The target is a volume per atom of 19.142 Å³ for Ga (Cmce), with an accepted deviation of 0.007 Å³. The required strain along [100] under uniaxial stress is found from a series of PBEsol calculations in VASP 6.6.1. Calculations can be performed only at -1, -0.5, 0, +0.5 and +1 %.

The search is started at 0 %, where 19.048 Å³ is found. So far the result is too low. It is known that stretching a crystal usually gives it more volume. The search is therefore moved to +0.5 %, and 19.090 Å³ is obtained.

A straight line through the last two runs reaches the target at about +1.12 %. The nearest available setting, +1 %, is used next and gives 19.139 Å³. With this result inside the tolerance, the search is complete after three runs.

A complete record of the runs is given in the following table, ordered as they were performed.

| strain (%) | volume per atom (Å³) |
|---|---|
| 0 | 19.048 |
| 0.5 | 19.090 |
| 1 | 19.139 |